**Finding the biaxial strain in the (0001) plane that gives Bi2S3 (R-3m) the wanted minimum direct gap**

Goal: find the biaxial strain in the (0001) plane at which Bi2S3 (R-3m) has a minimum direct gap of 0.592 eV, give or take 0.010 eV. Method: optB88-vdW in CP2K 2026.2. The runs are limited to the following settings: -1.5, -0.75, 0, +0.75 and +1.5 %.

Starting at 0 % gives 0.534 eV.

Below target. To see which way to go, the next run is at -0.75 %, with 0.593 eV.

Close enough to the target of 0.592 eV. Done after two runs.